Finding a crystal with a chosen formation energy among crystals of space group P-4m2 that contain phosphorus

We search 14 crystals of space group P-4m2 that contain phosphorus for a formation energy of -0.1408 eV/atom, within 0.0300 eV/atom. Each candidate needs its own calculation. These use PBEsol in SIESTA. For all candidates, the mean atomic mass is known in advance. It is listed below.

\begin{tabular}{lr}
\hline
candidate & mean atomic mass (u) \\
\hline
Al3CuP2Se2 & 46 \\
In4SbP2N & 82 \\
Li2MnCoP2 & 32 \\
B2PN & 17 \\
AlBP2 & 25 \\
GaBP2 & 36 \\
In6SbAs2P3 & 88 \\
Al2PN & 25 \\
Al3InP4 & 40 \\
Ni3Pt3P2 & 103 \\
GaInP2 & 62 \\
InBP2 & 47 \\
Al2AsP & 40 \\
InB3P4 & 34 \\
\hline
\end{tabular}

Earlier results for crystals of space group P-4m2 that contain phosphorus show a trend. Those with a higher mean atomic mass mostly have a higher formation energy. We use this to choose the next candidate. The first calculation is for Ni3Pt3P2. It gives -0.1096 eV/atom. We are above the target. Next is In6SbAs2P3, with a lower mean atomic mass of 88 u. Its result is -0.1614 eV/atom. The tolerance is met. We have found the crystal we were looking for.